For GeO2 (rutile), the aim is an in-plane stress of 6.213 GPa, within 1.000 GPa, and the quantity to be varied is the biaxial strain in the (001) plane. The calculations were carried out at the r2SCAN level in VASP 6.6.1. Calculations are, however, available only at -3, -1.5, +1.5 and +3 %, so the answer must be drawn from these settings alone.

Starting at -3 %, one obtains -14.080 GPa. It is known that more stretching needs more tensile stress. As the result obtained so far is too low, the search moves accordingly to +1.5 %, where the value is 5.694 GPa. As this is within the tolerance of the target, the search is complete, having required two runs in all.